For Ba2TaBiO6 (R-3), we search for the biaxial strain in the (0001) plane that gives a volume per atom of 17.176 Å³, within 0.020 Å³. Each run uses vdW-DF2 in SIESTA. Only -3, -2, -1 and 0 % are available as settings for the runs.

Starting at −1 %, we obtain 17.001 Å³.

So far the result is too low. We know that stretching a crystal usually gives it more volume, so the next run uses 0 % and gives 17.185 Å³. This meets the target of 17.176 Å³ within the tolerance, which ends the search after two runs.